Electronic permittivity of crystals of two elements: search for a target value

Which of 9 crystals of two elements has an electronic permittivity of 2.4, within 0.1? The electronic permittivity is calculated with r2SCAN+D3(BJ)-ATM in the unnamed code, one candidate at a time. The crystal structures were relaxed beforehand with r2SCAN. Earlier calculations provide the band gap of all candidates. They are listed here.

```
candidate	structure	band gap (eV)
HfO2	Pca2_1	4.943
CaCl2	Pnma	5.686
GeSe2	I-42d	1.988
Ga2O3	R-3c	3.551
Y2O3	P-3m1	4.687
Sc2S3	C2/m	1.437
CaF2	Pnma	8.726
HfO2	Pbcn	5.293
ZrO2	Pca2_1	4.396
```

Earlier data on crystals of two elements show that the electronic permittivity is mostly lower where the band gap is larger. This holds for crystals of two elements and directs the search.

The first candidate is CaCl2, with an electronic permittivity of 3.2. This is too high, so a crystal with a larger band gap is next: CaF2, at 8.726 eV. It gives 2.3. This crystal meets the target of 2.4, so the search stops here.